The question was which of 10 crystals of space group P-42_1m that contain oxygen had a density of 7.454 g/cm³, within 0.100 g/cm³. The density was calculated with MACE-MPA-0 in MACE, one candidate at a time. The table below lists the mean atomic mass of the candidates, which was known before the search began.

```
candidate,mean atomic mass (u)
Ti2Sn3O10,40.79
TaNbO4,56.31
TiSiO4,23.32
TiSnO4,38.43
TiGeO4,30.75
HfSiO4,45.10
PtIrO4,75.22
Lu2Si3N4O3,44.85
Sc2Si3N4O3,23.18
WO3,57.96
```

Previous results had indicated that, among crystals of space group P-42_1m that contain oxygen, a higher mean atomic mass usually meant a higher density, and candidates were chosen with this in view.

A first calculation, for Lu2Si3N4O3, gave a density of 6.429 g/cm³. As the value was below the target, TaNbO4 was calculated next, having a higher mean atomic mass, 56.31 u. It gave 7.716 g/cm³. The result exceeded the target, and a candidate with a lower mean atomic mass was chosen, HfSiO4 at 45.10 u. This gave 7.397 g/cm³. This crystal was therefore the one sought, and the search ended after three runs.